Crystals of four elements: a search on mean nearest-neighbour distance

This page tracks a search among 14 crystals of four elements. The goal is a mean nearest-neighbour distance of 2.0942 Å, give or take 0.0400 Å. Candidates are calculated one by one with optB88-vdW in SIESTA 5.4.2. Known values of mean atomic mass for the candidates:

| candidate | mean atomic mass (u) |
|---|---|
| ZrVTe2S2 (P-6m2) | 77 |
| Zr3HfAlN3 (P-6m2) | 65 |
| NiPdPtSi6 (Imm2) | 59 |
| HfTiSiGe (P2_1/m) | 82 |
| Zn2SiSnO6 (R3) | 37 |
| La2TlCdAg4 (P4/mmm) | 128 |
| LiLu4GaS8 (F-43m) | 74 |
| ScAl3In2N6 (P31m) | 37 |
| YGaIn2N4 (Pm) | 56 |
| Bi4Te3Se2S (Pm) | 141 |
| Sc4Ge2Te5Se3 (R3m) | 86 |
| Ba2HfTiO6 (Fm-3m) | 60 |
| LaScNb2O8 (Cm) | 41 |
| LiYH2F2 (R3m) | 23 |

We pick candidates using earlier results for crystals of four elements. In that group, mean atomic masses and mean nearest-neighbour distances mostly rise together.

The search begins with HfTiSiGe, which gives 2.5834 Å. This is too high. So we pick a crystal with a lower mean atomic mass: LaScNb2O8, at 41 u. It gives 1.9810 Å. A straight line through the last two results puts the target at a mean atomic mass of about 49 u. Of the remaining candidates, YGaIn2N4 comes nearest (56 u). It gives 2.1035 Å. This crystal matches the target within the tolerance. The search is done.